## Matching a set band gap within crystals that contain antimony

Which of these 11 crystals that contain antimony has a band gap of 0.7 eV, within 0.1 eV? We find out by calculating one candidate after another with HSE06@PBE in GPAW. The geometries come from an earlier relaxation with PBE+D3(BJ), not from the method used for the values. For each candidate we already have the mean atomic mass:

```
candidate      structure  mean atomic mass (u)
Sb8TeSe4S7            Pm                 82.10
Al2B4SbN5           Amm2                 24.08
Bi4Sb4Te5Se6S         Pm                123.34
BiSbS3              Pnma                 85.38
InBi2SbTe4S2          Pm                122.91
BiSbTeSe2           P2/m                123.26
GeSbSe              Pnna                 91.12
BiSbI3Cl3             P3                102.22
Bi4Sb4Te6SeS5         Pm                116.39
Sb4Te3S3              Cm                 96.60
InSbTeSe2            R3m                104.42
```

Among crystals that contain antimony, a higher mean atomic mass has mostly gone with a smaller band gap in earlier results, so the search uses that.

Starting with Al2B4SbN5, we get a band gap of 1.3 eV. Too high, so we go to a higher mean atomic mass: Sb8TeSe4S7 (82.10 u), which gives 1.2 eV. Too high. So next a crystal with a higher mean atomic mass: BiSbI3Cl3, whose mean atomic mass is 102.22 u. It gives 2.9 eV. BiSbI3Cl3 moves us away from the target instead of toward it. The mean atomic mass alone does not settle it. We go on searching. Since that is too high, we pick a crystal with a higher mean atomic mass, namely BiSbTeSe2 at 123.26 u. It gives 0.7 eV. That settles it. This crystal is the one looked for.